The question is which of 11 crystals that contain chlorine has a minimum direct gap of 5.90 eV, within 0.20 eV. We calculate the minimum direct gap one candidate at a time, with r2SCAN in VASP. The following table lists the formation energy for each candidate, taken from earlier calculations.

| candidate | formation energy (eV/atom) |
|---|---|
| Hg2Ge2N3Cl3 (R3) | 0.0075 |
| Tl2SnCl6 (Fm-3m) | -1.2336 |
| RbZn2BCl2O3 (R32) | -2.0560 |
| Na2Hf3Cl8 (R3m) | -1.7436 |
| LiCl (CsCl type) | -1.7707 |
| Cs4ZnHgCl8 (Pm) | -1.8036 |
| CsGaCl3 (Fm-3m) | -1.6355 |
| Cd2AgCCl (P4/mmm) | 0.1939 |
| LaCl3 (Fm-3m) | -2.4211 |
| Sr4Cl5F3 (P-43m) | -3.1968 |
| CsRbSnI5Cl (Imm2) | -1.2812 |

In earlier results for crystals that contain chlorine, the formation energy and the minimum direct gap mostly move in opposite directions: a higher formation energy tends to come with a smaller minimum direct gap. This informs which candidate we take. The search begins with CsRbSnI5Cl, whose minimum direct gap turns out to be 0.64 eV. That is too low, so we turn to a crystal with a lower formation energy: LaCl3, whose formation energy is -2.4211 eV/atom. It gives 2.94 eV. The value falls short, so we go to Sr4Cl5F3, whose formation energy of -3.1968 eV/atom is lower. We obtain 5.80 eV. With this crystal the target of 5.90 eV is met, and the search ends after three runs.